The aim is the biaxial strain in the (0001) plane at which the strain normal to the plane of PbS (P6_3mc) comes to 1.45 %, within 0.30 %. The runs use rev-vdW-DF2 in VASP 6.6.1. Only the settings -2, -1, +1 and +2 % can be computed.

At −2 %, the first run yields 3.10 %.

So far the result is too high. Because a crystal that is stretched in a plane usually gets thinner across it, the search moves to −1 %. The result there is 1.53 %. This matches the target within the tolerance. The search ends here, after two runs.